## On the biaxial strain in the (001) plane required for a given in-plane stress of Ni6Ir2Si7Ge (Pm)

The question is at which biaxial strain in the (001) plane the in-plane stress of Ni6Ir2Si7Ge (Pm) reaches -1.661 GPa, within 0.300 GPa. I approached it with r2SCAN calculations in VASP. No settings other than -1, -0.5, +0.5 and +1 % can be used for the runs.

At +1 %, the calculation gives 2.971 GPa.
Because more stretching needs more tensile stress, and the current value is too high, the appropriate next step is -0.5 %. The run there gives -1.605 GPa.
With the result inside the tolerance, the search stops at this point.